Which of 9 crystals that contain germanium has a minimum direct gap of 0.4 eV, within 0.1 eV? The minimum direct gap is calculated with optB88-vdW in SIESTA, one candidate at a time. Prior to these calculations, all structures were relaxed using PBE.

Known values of the mean atomic mass are given for all candidates in the following table.

| candidate | structure | mean atomic mass (u) |
|---|---|---|
| Si3Ge2SnN8 | Pm | 32.9 |
| Mg3CdGe4O8 | Pm | 37.7 |
| GeSn4Te4S | R3m | 109.0 |
| ScAuGe | half-Heusler | 104.9 |
| SiGeO4 | C2 | 27.5 |
| SiGeN2O | Cc | 28.9 |
| Si2GeC3 | P3m1 | 27.5 |
| Si11Ge | Cm | 31.8 |
| HfGeO4 | Cmmm | 52.5 |

Among crystals that contain germanium, those with a higher mean atomic mass have mostly been found to have a smaller minimum direct gap. The choice is guided accordingly.

1. The search is begun with Si2GeC3, for which 3.2 eV is obtained.
2. Too high a value calls for a higher mean atomic mass, and ScAuGe, with 104.9 u, is calculated next, yielding 0.6 eV.
3. Since the result is too high, a higher mean atomic mass is required. The candidate GeSn4Te4S (109.0 u) gives 0.4 eV.

The crystal sought is GeSn4Te4S, with a value of 0.4 eV.